Using GPAW with PBEsol, I searched for the biaxial strain in the (001) plane at which the volume per atom of NiSiGe (half-Heusler) comes to 13.982 Å³, within 0.020 Å³. For this check, the available settings are -2, -1, 0, +1 and +2 %, so the answer has to come from one of those.

Run 1 at −1 % comes out at 14.102 Å³.

Stretching a crystal usually gives it more volume. Given that the value is too high, −2 % is the sensible next setting, and it gives 13.996 Å³.

This one is inside the tolerance, and the search ends with two runs.